Target: a band gap of 3.0 eV, within 0.2 eV, among 10 crystals that contain germanium. Method: HSE03 in the unnamed plane-wave code, one candidate per run. All calculations start from structures that were relaxed earlier with PBE. The following table lists the candidates with their mean atomic mass, which is known beforehand.

```
candidate,structure,mean atomic mass (u)
SiGe3,Cm,61.49
Si3Ge5,Amm2,55.93
CdAg2GeSe4,I-42m,89.58
Si5Ge3,Cm,44.79
MgZnGe4O10,Amm2,33.76
Zn2Cd2SiGeS8,C2/m,50.91
CdCu2GeSe4,I-42m,78.50
ZrGe3O8,P2/m,36.43
Si3GeO8,C2/m,23.74
GeO2,P3_121,34.88
```

The choice of candidates is guided by a trend seen in earlier results for crystals that contain germanium: where the mean atomic mass is higher, the band gap is mostly smaller. Candidate 1 is ZrGe3O8, giving 2.7 eV. Because the last result falls short of the target, MgZnGe4O10 is taken next for its lower mean atomic mass of 33.76 u. Its result is 3.1 eV. The result matches the target of 3.0 eV within the tolerance, and this crystal is the one sought. The search ends after two runs.